## A search over the biaxial strain in the (10-10) plane for the minimum direct gap of AlAgS2 (P3m1)

The minimum direct gap of AlAgS2 (P3m1) depends on the biaxial strain in the (10-10) plane, and the task is to find the setting at which it equals 2.499 eV within 0.010 eV. All calculations use SCAN+rVV10 in VASP. For this question, the available settings are -1, -0.5, 0, +0.5 and +1 %. Runs at any setting in between cannot be made.

The initial run is made at 0 % and gives 2.397 eV.

The value lies below the target. Since one run alone does not indicate the direction to take, a second calculation is done at +1 %, which gives 2.244 eV.

The last two runs define a straight line that crosses the target at about -0.67 %. Of the available settings, -0.5 % is closest, and it yields 2.446 eV.

Drawing a straight line through the last two runs places the target near -0.89 %. The closest setting that can be used is -1 %, and there the result is 2.505 eV.

This is within the tolerance, and the search ends here after four runs.